I am looking for a crystal among 12 crystals that contain sodium whose band gap is 9.0 eV, within 0.3 eV. Each candidate is calculated in turn with r2SCAN in VASP 6.6.1. The crystal structures had been relaxed with PBE before these calculations. The mean atomic mass of each candidate is already known and is listed below.

| candidate | mean atomic mass (u) |
|---|---|
| Na6CO (P-6m2) | 20.7 |
| NaBiS2 (Cmmm) | 74.0 |
| Na5LiF6 (P-3m1) | 19.7 |
| Na2TaNbO6 (R-3) | 41.6 |
| Na3Sb (Pmm2) | 47.7 |
| Na2Ta2P3Cl3 (Amm2) | 60.7 |
| K2NaScF6 (Fm-3m) | 26.0 |
| NaLaAl2Ge2 (Pmm2) | 60.2 |
| Na4SnS4 (P-42_1c) | 37.7 |
| NaLiGe4O6 (P-3m1) | 34.7 |
| NaBF4 (Cmcm) | 18.3 |
| NaLi2Cu3Cl6 (P31m) | 36.7 |

For crystals that contain sodium, those whose mean atomic mass is higher have mostly had a band gap that is smaller, according to earlier results. That guides which candidate comes next. The first candidate is NaBiS2, and its band gap comes out as 1.3 eV. That is too low, so the next candidate should have a lower mean atomic mass: NaLiGe4O6, with 34.7 u. It gives 0.0 eV. The result for NaLiGe4O6 goes against the guide, so mean atomic mass cannot be the only factor. The search continues from here. Since the value is too low, a lower mean atomic mass is needed. NaBF4 has 18.3 u and gives 8.8 eV. This is the crystal that was looked for, so the search ends here.